The task is to find a crystal among 15 crystals of space group R3m whose band gap is 0.700 eV. A deviation of 0.080 eV is allowed. We calculate one candidate after another with LDA (VWN) in FLEUR. The structures used here come from an earlier relaxation with PBEsol.

The following table gives the known mean atomic mass of every candidate.

```
candidate,mean atomic mass (u)
ScInN2,46.95
Ni4AgPdSn2,85.81
Zn2Sn2C3,57.74
SiC,20.05
InAu2Sn2Pb,158.90
PbTiO3,60.61
ZrSiC2,35.83
KNbO3,36.00
ScAl2InN4,33.72
NbSiC2,36.25
Ni2CuSn,74.91
Si3Ge,39.22
AgAu4PdSn2,154.95
Cs2SI3Br3,102.03
K4HgAsP,66.13
```

Among crystals of space group R3m, a higher mean atomic mass mostly goes with a smaller band gap. This is known from earlier results. It guides the choice of candidates.

The first calculation is for AgAu4PdSn2. It gives 0.000 eV.

The last result is too low. We therefore try Cs2SI3Br3, whose mean atomic mass of 102.03 u is lower. This gives 0.737 eV.

This is the crystal we were looking for. The search stops here.